## Setting the shear modulus of MoSi2 (I4/mmm) by pressure

The question is at which pressure the shear modulus of MoSi2 (I4/mmm) reaches 193.37 GPa, within 0.60 GPa. I answered it with PBEsol calculations in VASP. Any run would have to use one of 0, 1.5, 3, 4.5 and 6 GPa.

Starting at 0 GPa, I got 189.75 GPa. My first run sat at the very end of the available settings. Its value came out too low. So the search can only move in one direction. I ran 3 GPa next. The result is 196.27 GPa. Drawing a straight line through the last two points puts the target near 1.7 GPa. The nearest setting I can use is 1.5 GPa. It gives 193.03 GPa. That is close enough to the target of 193.37 GPa, and I stopped there.

The table below lists every run in the order it was done.

```
pressure (GPa)  shear modulus (GPa)
0                            189.75
3                            196.27
1.5                          193.03
```